The pressure at which the lattice parameter a of PbS (rock salt) reaches 5.8105 Å, within 0.0060 Å, is sought by calculations with PBEsol in Quantum ESPRESSO. Calculations are available for 0, 1, 2, 3 and 4 GPa only.

The first calculation, at 0 GPa, results in 5.8978 Å. The result is too high, and pressure usually shortens the lattice parameters. The next setting is therefore 1 GPa, for which 5.8672 Å is obtained. The target is estimated at about 2.9 GPa by a straight line through the last two points. A run at 3 GPa, the nearest available setting, gives 5.8072 Å. The target is thus met within the tolerance after three runs.